Hf3NbO8 (Pm-3m): choosing the biaxial strain in the (001) plane to reach a given volume per atom

This section determines the biaxial strain in the (001) plane at which Hf3NbO8 (Pm-3m) has a volume per atom of 11.230 Å³, to within 0.050 Å³, using PET-OMat-S calculations in UPET 0.3.1. I could run the calculations only at the following settings: -3, -1.5, 0, +1.5 and +3 %.

The first run, at 0 %, gave 10.836 Å³.

The last result was too low, and because stretching a crystal usually gives it more volume, the following run used +3 %. It returned 11.386 Å³.

From a straight line through the previous two runs, I estimated about +2.1 %. The nearest setting available was +1.5 %, where the value came out as 11.112 Å³.

The search ended without a match. The target of 11.230 Å³ falls between the results for the neighbouring settings +1.5 % and +3 %, but both lie outside the tolerance. I report +1.5 % as the closest, at 11.112 Å³, and linear interpolation places the target near +2.1 %.